### Candidates for a target formation energy among crystals of space group Aea2

Among 11 crystals of space group Aea2, a crystal with a formation energy of -3.494 eV/atom ± 0.100 eV/atom is sought. Candidates are calculated one by one with PBE+U in VASP. Table: volume per atom of the candidates, from earlier calculations.

| candidate | volume per atom (Å³) |
|---|---|
| BaLaCoO4 | 14.7 |
| FeAg5O4 | 15.4 |
| BaCaMnF6 | 15.8 |
| CoCu5O4 | 12.5 |
| BaSrCoF6 | 17.0 |
| MnCu5O4 | 12.9 |
| Sr3NbCoO7 | 13.9 |
| Sr3MnCrO7 | 12.6 |
| BaSrFeF6 | 17.2 |
| Li5MnO4 | 10.0 |
| SrV2Sb2O9 | 14.9 |

Trend for crystals of space group Aea2 from earlier results: larger volume per atom, mostly lower formation energy. The search follows this trend.

The search begins with BaSrFeF6, for which the calculated formation energy is -3.647 eV/atom. Since the result falls short of the target, the search turns to BaSrCoF6, whose volume per atom is smaller, at 17.0 Å³. Its result is -3.559 eV/atom. With a deviation from -3.494 eV/atom inside the tolerance, this crystal is the one sought.